At what strain along [1-100] under uniaxial stress does the volume per atom of Li5NCl2 (R-3m) reach 13.402 Å³, to within 0.010 Å³? We answer this with r2SCAN calculations in the unnamed plane-wave code. Since calculations could be done at -1.5, -0.75, 0, +0.75 and +1.5 % only, the question must be answered among these values.

The first run, at +1.5 %, gives 13.646 Å³. Because stretching a crystal usually gives it more volume and the current value is too high, the search moves to +0.75 %. The result there is 13.586 Å³. The linear estimate from the last two runs is about -1.55 %. The nearest setting we can use is -1.5 %, giving 13.404 Å³. This lies within the tolerance, so 13.402 Å³ counts as reached after three runs in total.